We set out to find which thickness of a hydrogen-capped film with (11-20) faces gives SiC (wurtzite) a minimum direct gap of 4.06 eV, within 0.03 eV, by calculating with HSE06@PBE in GPAW. The structures used here come from an earlier relaxation with PBEsol, a different method from the one used for the values. Any answer has to come from a short list, since runs are available at 6.2, 7.7, 9.2 and 10.8 Å and nowhere in between.

A first calculation at 6.2 Å comes out at 4.42 eV.

The search began at an extreme setting, and the result came out too high. That leaves settings on one side only. Trying 9.2 Å next gives 3.82 eV.

Since the results at 6.2 Å and 9.2 Å bracket the target, we try 7.7 Å, which sits between them, and obtain 4.05 eV.

The result is within the tolerance, so the search finishes after three runs.